## A target density of states near the Fermi level in crystals of space group C222 that contain silicon

The goal: among 11 crystals of space group C222 that contain silicon, find a density of states near the Fermi level of 0.40 states/eV per atom. Within 0.01 states/eV per atom is fine. The density of states near the Fermi level comes from r2SCAN, run in the unnamed plane-wave code, candidate by candidate. Each candidate has a known mean nearest-neighbour distance from earlier calculations. They are listed below.

| candidate | mean nearest-neighbour distance (Å) |
|---|---|
| Zr2Ni2IrRuSi4 | 2.4381 |
| TiMo2Si6 | 2.5143 |
| Ti2TaSi4Ge2 | 2.5643 |
| NbV2Si6 | 2.4894 |
| Nb2CrSi6 | 2.5037 |
| HfTa2Si6 | 2.5871 |
| NbW2Si6 | 2.5460 |
| HfNb2Si6 | 2.5932 |
| Ti2MoSi6 | 2.5357 |
| Ti2TaSi6 | 2.5566 |
| Ti2WSi6 | 2.5341 |

Here is a useful trend. Among crystals of space group C222 that contain silicon, when the mean nearest-neighbour distance is larger, the density of states near the Fermi level is mostly lower. Earlier results show this. We follow it.

Start with HfNb2Si6. It comes out at 0.21 states/eV per atom. Below target. Next is Nb2CrSi6, whose mean nearest-neighbour distance is smaller, at 2.5037 Å. We get 0.37 states/eV per atom. Draw a straight line through the last two results. Target at a mean nearest-neighbour distance of about 2.4869 Å. So we take NbV2Si6, whose mean nearest-neighbour distance is 2.4894 Å. That gives 0.47 states/eV per atom. So the search ends without a match. From what we have seen, and from the rule we used, the right crystal would have its mean nearest-neighbour distance between 2.4894 Å and 2.5037 Å. No remaining candidate has that. The closest was Nb2CrSi6, with 0.37 states/eV per atom.